### Tuning the density of states near the Fermi level of CoPdSeO (R3m) by strain along [0001] under uniaxial stress

At which strain along [0001] under uniaxial stress does the density of states near the Fermi level of CoPdSeO (R3m) reach 0.389 states/eV per atom, within 0.006 states/eV per atom? Calculations with r2SCAN in VASP answer this. Structures used here come from an earlier relaxation with PBEsol. Runs are available only at -1.5, -0.75, 0, +0.75 and +1.5 %.

The run at 0 % comes first and gives 0.443 states/eV per atom.

With the result too high and only one run so far, a second is made at +1.5 %: 0.512 states/eV per atom.

A straight line through the last two runs reaches the target at about -1.17 %. The nearest available setting, -1.5 %, gives 0.388 states/eV per atom.

The target of 0.389 states/eV per atom is met within the tolerance, and the search is complete.